Which of 11 crystals of space group P3m1 has a minimum optical phonon frequency of 59.4 cm⁻¹, to within 6.0 cm⁻¹? The minimum optical phonon frequency is calculated for one candidate at a time, with PBE in VASP 6.6.1. Each candidate is listed below together with its mean atomic mass, which is known in advance.

| candidate | mean atomic mass (u) |
|---|---|
| SiSnC2 | 43 |
| Si5Sn | 43 |
| YScN2 | 40 |
| ScAlN2 | 25 |
| NbVN2 | 43 |
| GaBiN2 | 77 |
| ZrZnSeC | 62 |
| LiCuCl2 | 35 |
| Hg2SeS | 128 |
| AlBSbAs | 59 |
| MgSnTeSe | 87 |

Among crystals of space group P3m1, a higher mean atomic mass has mostly gone with a lower minimum optical phonon frequency in earlier results. This helps us decide which candidate to try. Our first candidate, Hg2SeS, gives 21.6 cm⁻¹. To bring the value up, we pick a crystal with a lower mean atomic mass: MgSnTeSe, at 87 u. This gives 50.1 cm⁻¹. A linear estimate from the last two results suggests a mean atomic mass of about 74 u. Among those left, GaBiN2 is nearest, with 77 u. Its result is 62.8 cm⁻¹. This crystal meets the requirement, so no further candidates need to be checked.